The aim is to find, among 17 crystals that contain aluminium, one with a band gap of 0.8 eV (tolerance 0.1 eV). Candidates are calculated one by one using PBE in CP2K 2026.2. The crystal structures had been relaxed beforehand with r2SCAN, not with the method used for these calculations. The table below gives the known mean atomic mass for every candidate.

| candidate | structure | mean atomic mass (u) |
|---|---|---|
| YAlO3 | cubic perovskite | 32.78 |
| RbAlSiO4 | P6_3 | 29.22 |
| BaHfAl2O6 | P4/mmm | 46.58 |
| TaNb3Al4O16 | Immm | 34.32 |
| Al2Ga2In2Sb5As | Pm | 92.23 |
| LuAlO3 | P6_3/mmc | 49.99 |
| La2YAl3O9 | P-3m1 | 39.44 |
| BaNb2Al2Pb3O12 | I4mm | 59.53 |
| ZrAl2PbO6 | I-42m | 44.84 |
| Al6AuSn | P4/nmm | 59.70 |
| SrZrAl2O6 | P4/mmm | 32.88 |
| NaMgAlS3 | C2/c | 28.41 |
| ZrAl2PbO6 | P4/mmm | 44.84 |
| Al3SbAs2 | P3m1 | 58.76 |
| Ti2Al2RhRu3 | P4/mmm | 69.48 |
| AlGa2N3 | C2/m | 34.74 |
| Ti3AlC2 | P6_3/mmc | 32.43 |

For crystals that contain aluminium, earlier results link a higher mean atomic mass to a smaller band gap in most cases, so candidates were chosen with this in mind.

First candidate: La2YAl3O9, 3.1 eV. Too high. Moving to a higher mean atomic mass, the search takes Ti2Al2RhRu3, at 69.48 u, which returns 0.0 eV. Draw a straight line through the last two results. It reaches the target near a mean atomic mass of 61.73 u. The closest remaining candidate is Al6AuSn (59.70 u), and it gives 0.0 eV. The value is below the target, so LuAlO3 is chosen for its lower mean atomic mass of 49.99 u. Its result is 3.6 eV. On a linear estimate the target corresponds to a mean atomic mass of about 57.54 u. Among those left, Al3SbAs2 lies closest with 58.76 u. Its result is 0.7 eV. As this is close enough to the target of 0.8 eV, no further crystals were examined.